## Finding the share of N replaced by C at which ZrHf4N5 (Immm) reaches the wanted volume per atom

This report tracks a search for the share of N replaced by C that brings the volume per atom of ZrHf4N5 (Immm) to 11.545 Å³ within 0.040 Å³, using PBEsol in Quantum ESPRESSO. At present, runs can be done only at 0, 20, 80 and 100 %.

Run 1 at 80 % gives 12.179 Å³.

The value is too high, but a single run cannot tell which way to move. At 20 % we get 11.639 Å³.

The step helped but fell short, so we go further, to 0 %, which gives 11.453 Å³.

Outcome: no suitable setting. The results for the neighbours 0 % and 20 % enclose 11.545 Å³, both outside the tolerance. 0 % is closest, giving 11.453 Å³. The line through both results meets the target at roughly 10 %.